# The density of states near the Fermi level of SnAs (rock salt) as a function of share of As replaced by Sb: search for the target value

Sought is the share of As replaced by Sb at which SnAs (rock salt) has a density of states near the Fermi level of 0.508 states/eV per atom, within 0.006 states/eV per atom. Calculations with PBE in GPAW are used. The settings available for runs are limited to 0, 33.3, 66.7 and 100 %.

A first run is made at 33.3 %, giving 0.443 states/eV per atom.

Too low. A second run at 66.7 % is needed to establish the direction and gives 0.479 states/eV per atom.

A linear estimate from the last two runs puts the target near 94 %. At 100 %, the closest setting available, 0.507 states/eV per atom is obtained.

Since the target is reached within the tolerance, the search is complete.